For V2GaC (P6_3/mmc), the biaxial strain in the (0001) plane is varied until the mean nearest-neighbour distance reaches 2.1782 Å within 0.0009 Å, with each run calculated by HSE06 in the unnamed code. At settings other than -1, 0, +1 and +2 %, no runs could be done.

The search begins at 0 %, and the result there is 2.1664 Å.

Up to this point the value was too low. It is known that stretching a crystal usually moves its atoms apart, so the search moved to +2 % and obtained 2.1787 Å. This meets the target within the tolerance, which ended the search.